## How to find the share of Sc replaced by Zr that gives ScRuP (P-62m) a wanted volume per atom

At which share of Sc replaced by Zr does the volume per atom of ScRuP (P-62m) reach 15.37 Å³, within 0.02 Å³? We answer this with calculations using PBE in VASP. Runs are available at 0, 33.3, 66.7 and 100 % and at no other settings.

The first run, at 0 %, gives 15.05 Å³. The value from the first run, made at the end of the range, is too low. The remaining settings all lie on one side, so 33.3 % comes next. It yields 15.16 Å³. From a linear estimate through the last two runs we get about 97 %, so we run at the nearest available setting, 100 %. It gives 15.36 Å³. This lies within the tolerance, so we are done.